### Screening crystals of space group Immm for a specified Drude plasma energy

A crystal with a Drude plasma energy of 3.98 eV, within 0.10 eV, was sought among 10 crystals of space group Immm. The Drude plasma energy was calculated for one candidate after another with PBE in Quantum ESPRESSO.

The table below gives the volume per atom for each candidate, as obtained in earlier calculations.

```
candidate  volume per atom (Å³)
Zr3CN2                    12.45
PtRu2                     14.34
VNi2                      11.45
IrRu2                     14.01
Zr2TiN3                   11.35
Ni2Pd                     12.51
MgScB4                     9.86
ZrTiB4                     9.48
Ni2Pt                     12.61
MgHfB4                     9.85
```

The candidates were chosen with the help of earlier results for crystals of space group Immm, in which a larger volume per atom mostly goes together with a higher Drude plasma energy.

The search was started with Zr2TiN3, which gave 7.40 eV. Too high a result was obtained, and the next candidate, ZrTiB4, was picked for its smaller volume per atom of 9.48 Å³. Its result is 3.98 eV. The target of 3.98 eV is met within the tolerance, so this crystal is the one that was sought.